## Selection of a crystal by maximum zone-centre phonon frequency without LO shift from crystals of space group Imm2

The aim was to find which of 12 crystals of space group Imm2 had a maximum zone-centre phonon frequency without LO shift of 1221 cm⁻¹, within 20 cm⁻¹. The maximum zone-centre phonon frequency without LO shift was calculated with PET-OMAD-S in UPET, one candidate at a time. Values of the mean nearest-neighbour distance, taken from earlier calculations, were available for all candidates and are listed below.

```
candidate    mean nearest-neighbour distance (Å)
HfSi2SnC2                                  2.107
GaIn2AsP2                                  2.437
Al4GaIn2As7                                2.480
TiWAsP                                     2.481
Al2Ga3SbAs4                                2.481
ScGaInN3                                   2.160
AlGa2As3                                   2.454
Si9Ge                                      2.355
ZrHfTiN3                                   2.186
AlGa2In2As5                                2.501
InB2PN2                                    1.649
AlGaInAs3                                  2.492
```

Among crystals of space group Imm2, a larger mean nearest-neighbour distance had mostly gone with a lower maximum zone-centre phonon frequency without LO shift in earlier results, and the candidates were chosen accordingly. The first candidate, Si9Ge, gave a maximum zone-centre phonon frequency without LO shift of 500 cm⁻¹. The value lay below the target. InB2PN2, with a smaller mean nearest-neighbour distance of 1.649 Å, was calculated next and gave 1216 cm⁻¹. The result matched the target of 1221 cm⁻¹ within the tolerance, so this crystal was the one sought.